### Formation energy across crystals of four elements: finding a crystal with a set value

Using VASP and r2SCAN, the formation energy of 9 crystals of four elements is calculated candidate by candidate until one reaches -0.2823 eV/atom within 0.0500 eV/atom. From earlier calculations we already have the mean nearest-neighbour distance for every candidate:

```
candidate    structure  mean nearest-neighbour distance (Å)
ZrTiMoN3            Pm                               2.1067
La2HfSe2N2       P-6m2                               2.5250
Pb4TeSe2S       I4/mmm                               3.0367
TlCuSeS           Pmm2                               2.4111
Al2Ga2Sb3As         Pm                               2.5623
Ti3Ta2NbC6        P2/m                               2.1748
Sr4Bi2PN          Amm2                               2.8811
Ca2ScSbO6       P4/mmm                               2.0975
SiGe4Sn2Pb          Pm                               2.5507
```

Earlier results for crystals of four elements show that those with a larger mean nearest-neighbour distance mostly have a higher formation energy. This guides the choice of the next candidate.

1. A first calculation on SiGe4Sn2Pb returns 0.1511 eV/atom.
2. Too high, then. Next is TlCuSeS, whose mean nearest-neighbour distance of 2.4111 Å is smaller, and it yields -0.3039 eV/atom.

Here we have found the crystal in question, and no further run is needed.